Question for this entry: at which pressure does the mean nearest-neighbour distance of HfPbSO2 (P4/mmm) come to 2.2760 Å (within 0.0020 Å)? I answer it with PBEsol runs in VASP. For this, I am restricted to runs at 0, 2.5, 5, 7.5 and 10 GPa.

I started at 0 GPa and got 2.3142 Å.

So far the result is too high. I know that pressure usually brings the atoms closer together, so the next setting to try was 5 GPa. It gave 2.2886 Å.

The linear estimate from the last two runs is about 7.5 GPa. I used 7.5 GPa, the closest setting, and got 2.2772 Å.

Good enough: the result is within tolerance, and I made three runs in total.